Find the share of Ge replaced by C that brings the lattice parameter b of SiGe (wurtzite) to 5.374 Å within 0.070 Å. Calculations use PBEsol in VASP. We may carry out runs at 0, 25, 50, 75 and 100 % and at no intermediate or additional settings.

Starting at 0 %, the calculation gives 6.754 Å. The first run, at the outermost setting, gave a value that is too high. With that, the search can only move in one direction. Next comes 50 %, with a result of 6.104 Å. Right direction, but not far enough. The next run, at 75 %, gives 5.773 Å. The step was in the correct direction yet fell short, so we move further, to 100 %, and obtain 5.330 Å. This is within the tolerance of the target, so the search ends here. Exactly 5.374 Å corresponds, by interpolation, to about 97.5 %.